### Search over pressure for a target band gap of Sr2ZrSnO6 (P4/mmm)

At which pressure does the band gap of Sr2ZrSnO6 (P4/mmm) reach 4.4 eV, within 0.1 eV? Calculations with PBE in SIESTA are used to find it. Before these calculations, all structures were relaxed with PBEsol. Only the settings 0, 3, 6, 9 and 12 GPa are available for runs.

At 0 GPa, the result is 3.6 eV.

Because the first run sat at the edge of the range and its value was too low, the search can only move in one direction. 3 GPa is next and yields 3.9 eV.

The last two results, joined by a straight line, reach the target at about 8.0 GPa. At 9 GPa, the nearest available setting, the result is 4.2 eV.

From the last two runs, a linear estimate gives roughly 13.0 GPa. The closest setting that can be used is 12 GPa. It yields 4.4 eV.

This matches the target within tolerance. Four runs in total.